**Search over pressure for a chosen density of SiC (zinc blende)**

Aim of these runs: find the pressure at which the density of SiC (zinc blende) comes to 3.34 g/cm³ within 0.01 g/cm³. Method: Tersoff, program: LAMMPS. Runs are possible at 0, 2.5, 5, 7.5 and 10 GPa only, so I have to work with those points.

I start at 5 GPa, which gives 3.28 g/cm³.

The value so far is too low. Since pressure raises the density, I moved to 10 GPa, which gives 3.35 g/cm³.

This is close enough to 3.34 g/cm³, and the search ends.